# Finding a crystal of chosen substitution energy among tin-doped crystals

One candidate at a time, the substitution energy of 15 tin-doped crystals is calculated with SevenNet-l3i5 in SevenNet 0.13.0 until one comes to 1.108 eV within 0.070 eV.

The change in volume per atom of each candidate, from earlier calculations, is listed below.

```
candidate,crystal structure,defect,change in volume (%)
AlRu,R-3m,"Sn-doped, −1.5% biaxial strain in the (111) plane, cell of 32 atoms",1.259
AlInSbP,R3m,"Sn-doped, cell of 28 atoms",2.924
InPbTe2,R-3m,"Sn-doped, cell of 28 atoms",0.586
GaAlP2,P3m1,"Sn-doped, cell of 36 atoms",2.126
TiTaSi4,Amm2,"Sn-doped, cell of 30 atoms",2.052
Si3Ge9N16,P1,"Sn-doped, cell of 28 atoms",2.670
NiPdGe,P4/nmm,"Sn-doped, cell of 24 atoms",2.253
Cs3Sb2Br9,P-3m1,"Sn-doped, cell of 28 atoms",-0.818
ScAlBi2O6,R-3,"Sn-doped, cell of 40 atoms",-0.440
Al2Ir,P4/mmm,"Sn-doped, cell of 24 atoms",-2.439
BAs,zinc blende,"Sn-doped, cell of 54 atoms",1.039
Y2Sc2InN5,R3m,"Sn-doped, cell of 40 atoms",-0.006
PtGe,Pnma,"Sn-doped, cell of 32 atoms",1.262
SrCuSb,P6_3/mmc,"Sn-doped, cell of 24 atoms",0.186
PbS,rock salt,"Sn-doped, cell of 32 atoms",-0.481
```

Among tin-doped crystals, a larger change in volume per atom has mostly gone with a higher substitution energy in earlier results. The choice follows this. Candidate one is Sn-doped ScAlBi2O6: 0.356 eV. Below target. Next is Sn-doped AlRu, whose change in volume per atom is larger, at 1.259 %. It returns 1.553 eV. A linear estimate from the last two results places the target near a change in volume per atom of 0.627 %. The closest remaining candidate is Sn-doped InPbTe2, at 0.586 %, which gives −0.017 eV. The straight line through the two latest results meets the target at a change in volume per atom near 1.068 %. The next candidate, Sn-doped BAs (1.039 %), returns 1.136 eV. The search ends with this crystal, which meets the target after four runs.